Searching crystals of space group P-3m1 for a wanted longitudinal speed of sound

Using PET-OMat-S in UPET 0.3.1, I compute the longitudinal speed of sound of one candidate after another among 11 crystals of space group P-3m1 until one is at 8.40 km/s to within 0.20 km/s. Listing the mean nearest-neighbour distance of each candidate, taken from calculations done before:

```
candidate   mean nearest-neighbour distance (Å)
CuAgSn2                                    2.72
NbMo2                                      2.77
NiPtSn2                                    2.65
GeSn2Te2Se                                 3.03
CoCu                                       2.46
CrMo3N4                                    2.13
TiCrN2                                     2.08
ZnNiGe2                                    2.45
BaSrLi2Bi2                                 3.13
Ta4V6SiPb                                  2.62
Hf2CrN3                                    2.18
```

For crystals of space group P-3m1, earlier results suggest that when the mean nearest-neighbour distance is larger, the longitudinal speed of sound is mostly lower. That guides my next pick. I started with ZnNiGe2 and got 4.34 km/s. To bring the value up I chose TiCrN2, whose mean nearest-neighbour distance of 2.08 Å is smaller. Its result is 8.42 km/s. Good enough: this crystal meets the target, and it took two runs.